At which share of Al replaced by In does the band gap of AlN (wurtzite) reach 3.99 eV, within 0.20 eV? Calculations with PBEsol in the unnamed code answer this. Runs can only be done at 0, 25, 50, 75 and 100 %. Nothing in between is available.

We start at 100 % and obtain 0.00 eV. Run 1 was at an end of the available range. The value was too low. The search continues on the one remaining side. Setting 50 % gives 1.20 eV. The target is still ahead in the same direction. At 0 %, the result is 4.09 eV. That is close enough to the target of 3.99 eV, so the search stops here after three runs. For exactly 3.99 eV, interpolation between the runs suggests about 1.7 %.